The aim is to find, among 12 crystals that contain titanium, one with a density of states near the Fermi level of 0.706 states/eV per atom within 0.020 states/eV per atom. Candidates are calculated one at a time with r2SCAN in VASP. Earlier calculations give the mean nearest-neighbour distance of each candidate, listed below.

```
candidate	mean nearest-neighbour distance (Å)
Ti3Al4 (I4/mmm)	2.76
ZrTiSi2 (Pmmm)	2.71
TiTaZnPt (P4mm)	2.75
TiTaC2 (R-3m)	2.20
Zr2HfTiSi4 (Pmm2)	2.67
TiTa2NbC4 (P2/m)	2.21
TiBiO3 (R-3c)	2.10
ZrTi3N4 (Pm-3m)	2.17
Ti4C3N (Pm-3m)	2.15
HfTiMo2C4 (C2/m)	2.16
ZrTi5 (P-6m2)	2.87
TiSiGe (Fdd2)	2.58
```

Within crystals that contain titanium, earlier data show that crystals with a larger mean nearest-neighbour distance mostly also have a higher density of states near the Fermi level. This is used to direct the search.

1. The first candidate is TiTa2NbC4, whose density of states near the Fermi level comes out as 0.328 states/eV per atom.
2. The result falls short of the target, so the search turns to a larger mean nearest-neighbour distance. With ZrTiSi2, whose mean nearest-neighbour distance is 2.71 Å, the value is 0.460 states/eV per atom.
3. This is too low, so a crystal with a larger mean nearest-neighbour distance is taken next: ZrTi5, whose mean nearest-neighbour distance is 2.87 Å. It gives 0.880 states/eV per atom.
4. The last two results, joined by a straight line, point to a mean nearest-neighbour distance near 2.80 Å. The closest remaining candidate, Ti3Al4 (2.76 Å), gives 0.699 states/eV per atom.

With the target at 0.706 states/eV per atom, this result is close enough, and the search concludes with this crystal.